Aim: to find which of 12 crystals of space group P6/mmm has a density of 5.74 g/cm³, within 0.20 g/cm³. The density is calculated with PBE in VASP, one candidate at a time.

Already available for all candidates is the mean atomic mass, tabulated below.

```
candidate  mean atomic mass (u)
CaB3                       18.1
Tb4WO                     139.3
Mg2Zn3O                    43.5
Ba2Mo                     123.5
Nb2P3                      55.7
Na2Os                      78.7
SrTiC2                     39.9
MgB2                       15.3
CaO3                       22.0
MgCdF4                     35.5
NaPd                       64.7
CdSb2O2                    77.6
```

Earlier work on crystals of space group P6/mmm shows that a higher mean atomic mass is mostly found together with a higher density, and this is used to direct the search.

The calculation of Mg2Zn3O, as first candidate, yields 4.43 g/cm³.

Too low. Moving to a higher mean atomic mass, the search takes NaPd, whose mean atomic mass is 64.7 u, and obtains 5.67 g/cm³.

That identifies the crystal in question, and the search stops here.